Calculations with WC in SIESTA are used to find out which share of In replaced by Ga brings the lattice parameter a of InSb (zinc blende) to 6.27 Å, to within 0.02 Å. It should be kept in mind that runs are possible only at 0, 25, 50, 75 and 100 %.

A first run is made at 50 %, and it gives 6.36 Å. Because the result is too high and the direction is not yet known, a second run is made at 75 %. This gives 6.26 Å. The result is within the tolerance, so the search is complete after two runs. If the runs are interpolated, the setting for exactly 6.27 Å comes out as about 72.5 %.